Which of 13 crystals that contain manganese has a formation energy of -0.242 eV/atom, within 0.030 eV/atom? We calculate the formation energy with PBEsol in ABINIT 10.8.3, one candidate at a time. The following table gives the known mean atomic mass for each candidate.

\begin{tabular}{lr}
\hline
candidate & mean atomic mass (u) \\
\hline
MgMn2B2 (Cmmm) & 31.16 \\
Mn2GaB2 (Cmmm) & 40.24 \\
Mn2AlB2 (Cmmm) & 31.70 \\
MnAg2Sn (Heusler) & 97.35 \\
MnNi2Sn (Heusler) & 72.76 \\
MnFe (CsCl type) & 55.39 \\
Mn4Al5Co (P4/mmm) & 41.36 \\
MnHg (CsCl type) & 127.76 \\
VMnB2 (Amm2) & 31.88 \\
MnN (rock salt) & 34.47 \\
Mn2GaAgTe4 (I-42m) & 99.73 \\
MnPt (P4/mmm) & 125.01 \\
Mn2InB2 (Cmmm) & 49.26 \\
\hline
\end{tabular}

To choose the next candidate, we use a trend seen in earlier results for crystals that contain manganese: those with a higher mean atomic mass mostly have a higher formation energy.

1. The first candidate is MnNi2Sn, and its formation energy comes out as -0.175 eV/atom.
2. The result is above the target. We therefore pick a crystal with a lower mean atomic mass, MnFe (55.39 u), and get 0.083 eV/atom.
3. Unexpectedly, MnFe lands further from the target than before. The mean atomic mass alone does not decide the result. We keep searching. We need a lower result, which points to a lower mean atomic mass. MgMn2B2, with 31.16 u, gives -0.336 eV/atom.
4. Drawing a straight line through the last two points, we expect the target at a mean atomic mass of about 36.60 u. We pick MnN, whose mean atomic mass of 34.47 u is nearest, and get -0.388 eV/atom.
5. This goes against the rule of thumb: MnN takes us further from the target. Clearly the mean atomic mass is not the only factor, and the search goes on. We need a higher result, which points to a higher mean atomic mass. Mn2InB2, with 49.26 u, gives -0.233 eV/atom.

This lies within the tolerance of the target, so we have found our crystal.